# Exercise: choosing from crystals of space group Cm by minimum direct gap

The target was a minimum direct gap of 2.4 eV, with a tolerance of 0.1 eV, and the candidates were 12 crystals of space group Cm. Each run used HSEsol in VASP 6.6.1 and covered a single candidate. Before these calculations, the crystal structures had been relaxed with PBE+D3(BJ). The mean atomic mass of each candidate was already known and was listed in the table below.

| candidate | mean atomic mass (u) |
|---|---|
| Cd2SbPS6 | 57.0 |
| Sn3Se4S2 | 81.8 |
| HfPtSe3S | 107.1 |
| GaIn3Se3S | 85.4 |
| BiSbS3 | 85.4 |
| Bi3SbTe4Se2 | 141.7 |
| AlInSe3 | 75.7 |
| WMo2Se3S3 | 78.8 |
| Sn4Se3S5 | 72.7 |
| BiSbTe3 | 142.7 |
| Bi2I5Br | 141.5 |
| InSb3Te3Se3 | 110.0 |

The choice was guided by earlier results for crystals of space group Cm: among them, a higher mean atomic mass mostly came with a smaller minimum direct gap.

The search started with InSb3Te3Se3. Its minimum direct gap was 0.6 eV. The last value fell short of the target, so Cd2SbPS6, with its lower mean atomic mass of 57.0 u, was calculated next, giving 2.4 eV. The result was within the tolerance of the target, which identified this crystal as the one sought.